The aim is to identify, among 11 crystals of space group P4/mmm, a crystal whose minimum optical phonon frequency is 209.53 cm⁻¹ to within 5.00 cm⁻¹. Candidates are calculated one after another with PET-OMat-S using UPET 0.3.1. For reference, the bulk moduli of the candidates, taken from earlier calculations, are as follows.

```
candidate,bulk modulus (GPa)
TaCo2Ag,203.08
In4NiCu,61.24
CoPdRu2,227.46
Zn5NiCu4,117.35
Zr2CN,231.14
Sr2TiNbO6,167.80
Ti2AlW,139.21
HgRu2Si,170.18
MnFe2PdPt2,162.83
ZnFe2Co,141.32
NaLaBiI,30.60
```

Earlier results for crystals of space group P4/mmm show that those with a higher bulk modulus mostly have a higher minimum optical phonon frequency. This guides the choice of the next candidate. For CoPdRu2, the first crystal calculated, the minimum optical phonon frequency is 118.14 cm⁻¹. This result is too low. A crystal with a higher bulk modulus is therefore next. This is Zr2CN, with a bulk modulus of 231.14 GPa. It gives 211.73 cm⁻¹. The search therefore ends with this crystal, having required two runs in total.